The goal is a surface energy of 1.002 J/m², within 0.020 J/m², and the candidates are 10 films that contain cadmium. Calculations with SevenNet-0+D3(BJ) in SevenNet are done for one candidate at a time. For each candidate, the mean nearest-neighbour distance has been calculated before. These values are collected in the table below.

```
candidate,crystal structure,film,mean nearest-neighbour distance (Å)
CdTe(10-10),wurtzite,8.1 Å,2.77
HgCdSe2(11-20),P3m1,4.4 Å,2.59
Mg2ZnCdS4(11-20),P3m1,8.1 Å,2.38
ZnCdTe2(11-20),P3m1,6.6 Å,2.66
MgCdS2(11-20),R3m,8.1 Å,2.43
ZnCdTeSe(11-20),R3m,4.4 Å,2.50
AlInCdO4(11-20),R3m,8.4 Å,1.98
ZnCdSe2(11-20),P3m1,8.3 Å,2.48
CdZnS2(11-20),P3m1,3.9 Å,2.33
CdSe(110),zinc blende,10.7 Å,2.63
```

For films that contain cadmium, earlier results indicate that the surface energy is mostly lower where the mean nearest-neighbour distance is larger. The choice of candidates follows this trend.

A first calculation for HgCdSe2(11-20) gives a surface energy of 0.298 J/m².

The result is below the target. We therefore move to a crystal with a smaller mean nearest-neighbour distance, namely AlInCdO4(11-20) (1.98 Å), which gives 1.000 J/m².

That value is close enough to 1.002 J/m², so this crystal is the one sought, found after two runs.